Screening crystals that contain caesium for a given band gap

Among 8 crystals that contain caesium, we look for a band gap of 2.85 eV, within 0.08 eV. The band gap of each candidate is calculated in turn, with AM05 in Quantum ESPRESSO. The structures used here had already been relaxed with another method, PBE. The table below lists the mean atomic mass of each candidate, which is already known.

```json
[
  {"candidate": "CsLiTa2O6", "structure": "R3m", "mean atomic mass (u)": 60},
  {"candidate": "Cs2InCuBr6", "structure": "I4/mmm", "mean atomic mass (u)": 92},
  {"candidate": "CsPbF3", "structure": "cubic perovskite", "mean atomic mass (u)": 79},
  {"candidate": "CsPbCl3", "structure": "cubic perovskite", "mean atomic mass (u)": 89},
  {"candidate": "Cs2InAuBr6", "structure": "I4/mmm", "mean atomic mass (u)": 106},
  {"candidate": "CsLiSO4", "structure": "P6_3", "mean atomic mass (u)": 34},
  {"candidate": "CsPbBr3", "structure": "cubic perovskite", "mean atomic mass (u)": 116},
  {"candidate": "CsPbI3", "structure": "cubic perovskite", "mean atomic mass (u)": 144}
]
```

Earlier results for crystals that contain caesium show that those with a higher mean atomic mass mostly have a smaller band gap. We use this to guide the choice.

1. The first candidate is CsPbCl3, and its band gap comes out as 2.15 eV.
2. That is too low, so we turn to a crystal with a lower mean atomic mass: CsPbF3, with 79 u. It gives 2.90 eV.

This crystal is the one we were looking for, since its result lies within the tolerance of the target.